Lattice parameter a across crystals of space group P6_3mc that contain carbon: finding a suitable candidate

We look among 8 crystals of space group P6_3mc that contain carbon for one with a lattice parameter a of 3.3953 Å, to within 0.0100 Å. Each candidate is calculated separately with r2SCAN+D3(BJ) in VASP.

For each candidate the mean atomic mass is known in advance. The values are as follows.

\begin{tabular}{lr}
\hline
candidate & mean atomic mass (u) \\
\hline
SiC & 20 \\
TaBiC2 & 103 \\
TaSbC2 & 82 \\
SiSnC2 & 43 \\
VBiC2 & 71 \\
GeSiC2 & 31 \\
NbBiC2 & 81 \\
NbSbC2 & 60 \\
\hline
\end{tabular}

For crystals of space group P6_3mc that contain carbon, previous results indicate that the lattice parameter a mostly rises with the mean atomic mass: a higher mean atomic mass tends to mean a larger lattice parameter a. The choice of candidate follows this trend. First up is GeSiC2, with a calculated lattice parameter a of 3.1507 Å. That is below the target, so the next candidate should have a higher mean atomic mass: TaSbC2, whose mean atomic mass is 82 u. It gives 3.3776 Å. The result falls short, so we pick TaBiC2, with a higher mean atomic mass of 103 u. Its result is 3.4594 Å. Where this leaves us: the wanted crystal should have a mean atomic mass no lower than 82 u and no higher than 103 u. No candidate left untried meets that condition, so the search is closed after three runs. The best result was 3.3776 Å, obtained for TaSbC2.